This search looks for the pressure giving BiSbTe2O2 (Cmmm) a density of 7.302 g/cm³, with a tolerance of 0.030 g/cm³. Each run is an r2SCAN calculation in the unnamed code. Only 0, 1.5, 3, 4.5 and 6 GPa are on offer as run settings.

At 0 GPa the calculation returns 7.168 g/cm³. Current result too low. Physically, pressure raises the density. That points towards 3 GPa, which returns 7.456 g/cm³.

Drawing a straight line through the last two points puts the target near 1.4 GPa. We run the nearest available setting, 1.5 GPa, and get 7.317 g/cm³. That is near enough to 7.302 g/cm³. Search finished after three runs.